Finding the share of Zr replaced by Pb at which Zr4CN3 (Pm-3m) reaches a target lattice parameter a

At what share of Zr replaced by Pb does Zr4CN3 (Pm-3m) reach a lattice parameter a of 4.58 Å, within 0.01 Å? Calculations with PBEsol in VASP can answer that, as follows. Runs can be set up at 0, 6.25, 12.5 and 25 %, but not at any setting other than these.

I started at 6.25 %, which gives 4.62 Å. Since the result is too high and a single run cannot tell the direction, I checked 0 % as well. The result there is 4.58 Å. That falls within the tolerance around the target, which ends the search.